# Screening point defects in crystals that contain lithium by maximum gap near the Fermi level

To find which of 8 point defects in crystals that contain lithium reaches a maximum gap near the Fermi level of 0.6 eV (within 0.1 eV), I ran r2SCAN in VASP 6.6.1 on one candidate after another.

For each candidate, the change in volume per atom is known from earlier calculations and is shown below.

```
candidate   crystal structure                      defect  change in volume (%)
Li3AlH6                   R-3  Ge-doped, cell of 40 atoms                   2.6
LiC                      Immm  Ga-doped, cell of 32 atoms                   4.9
Li2Mg2BiAs              P-4m2  Cu-doped, cell of 24 atoms                  -2.5
NaLiGeTeO6                 R3  In-doped, cell of 40 atoms                   3.1
LiTaS2               P6_3/mmc  Mg-doped, cell of 32 atoms                   0.5
Li2NbMn3O8               C2/m  Mg-doped, cell of 28 atoms                  -1.1
LiO                  P6_3/mmc  Fe-doped, cell of 72 atoms                   0.8
LiBO2                  P2_1/c  Cl-doped, cell of 32 atoms                   7.5
```

For point defects in crystals that contain lithium, earlier results show that those with a larger change in volume per atom mostly have a larger maximum gap near the Fermi level, so I used that to guide the choice.

1. I began with In-doped NaLiGeTeO6. Its maximum gap near the Fermi level comes out at 3.4 eV.
2. Since the value is too high, the next choice is Mg-doped Li2NbMn3O8, whose change in volume per atom is smaller at -1.1 %. The result is 1.1 eV.
3. A straight line through the last two results puts the target at a change in volume per atom of about -2.0 %. Of the candidates left, Cu-doped Li2Mg2BiAs comes nearest with -2.5 %, and it gives 0.5 eV.

This crystal is the one I was searching for.